# Dependence of the volume per atom of YAl3O6 (R3) on strain along [0001] under uniaxial stress

The aim is to find the strain along [0001] under uniaxial stress at which the volume per atom of YAl3O6 (R3) reaches 9.649 Å³, within 0.007 Å³. Calculations with PBEsol in the unnamed plane-wave code are used to answer this. Because the runs were restricted to 0, +0.75, +1.5 and +2.25 %, intermediate settings are not considered here.

Starting at 0 %, the calculation returns 9.606 Å³. Given that stretching a crystal usually gives it more volume, and that the present value is too low, the setting +0.75 % follows. Its result is 9.652 Å³.

In total two runs were needed, as this result falls within the tolerance. By interpolation between the runs, the value of exactly 9.649 Å³ corresponds to about +0.701 %.